To find which of 12 crystals that contain manganese has a mean nearest-neighbour distance of 2.058 Å within 0.020 Å, candidates are calculated one at a time with PBE in VASP.

Already available for all candidates is the mean atomic mass, listed here:

| candidate | mean atomic mass (u) |
|---|---|
| MnFeCo2Ni4 (Pmm2) | 57.93 |
| MnCo2WP2 (Pmn2_1) | 69.77 |
| Mn6Ni5Pt (P2/m) | 68.18 |
| Mn2Ni3Rh3 (P-4m2) | 74.34 |
| MnZnSn2O6 (R3) | 45.37 |
| MnFeAs (P4/nmm) | 61.90 |
| YMnAs2 (P4/nmm) | 73.42 |
| Mn2Co21B6 (Fm-3m) | 48.70 |
| CaMn2Sb2 (P-3m1) | 78.69 |
| MnCo4Ni3 (P-4m2) | 58.34 |
| MnNi3 (Cu3Au type) | 57.75 |
| Mn2TeS (R-3m) | 67.38 |

Among crystals that contain manganese, a higher mean atomic mass has mostly gone with a larger mean nearest-neighbour distance in earlier results, and the search uses this as a guide.

The search starts with YMnAs2, whose mean nearest-neighbour distance comes out as 2.651 Å. That is too high, so a crystal with a lower mean atomic mass comes next: MnZnSn2O6, whose mean atomic mass is 45.37 u. It gives 2.070 Å. This crystal is the one that was looked for, so the search ends after two runs.